For Rh3Si2 (P-3m1) we search for the biaxial strain in the (0001) plane that gives a strain normal to the plane of 2.7 % within 0.2 %. Each run is a PBEsol calculation in the unnamed code. Only -2, -1, +1 and +2 % are available as settings for a run.

We start at +1 % and get -1.1 %.

The value so far is too low. Since a crystal that is stretched in a plane usually gets thinner across it, the next setting to try is -2 %, which gives 2.8 %.

This is within the tolerance, and the search is complete after two runs.

Interpolation between our runs puts the exact value of 2.7 % at roughly -1.92 %.